## The volume per atom of TiB2 (P6/mmm) as a function of the biaxial strain in the (11-20) plane

At which biaxial strain in the (11-20) plane does the volume per atom of TiB2 (P6/mmm) reach 8.472 Å³, within 0.030 Å³? We answer this with a series of r2SCAN calculations in VASP 6.6.1. Runs were possible at -3, -2, -1 and 0 % and at no other settings, which limits the question to these points.

The first run, at 0 %, gives 8.540 Å³. The value so far was too high. Because stretching a crystal usually gives it more volume, the next run used -2 %, which gave 8.244 Å³.

Since the target falls between the values at -2 % and 0 %, we try -1 %, which lies in between, and obtain 8.391 Å³. Between -1 % and 0 %, two neighbouring settings, the result crosses 8.472 Å³, but neither value is close enough to count. The best available is 0 %, which gives 8.540 Å³. Interpolating linearly between the two suggests that the target would be met at about -0.5 %.

The table below lists every run described above, in the order in which it was made.

```
strain (%)  volume per atom (Å³)
0                          8.540
-2                         8.244
-1                         8.391
```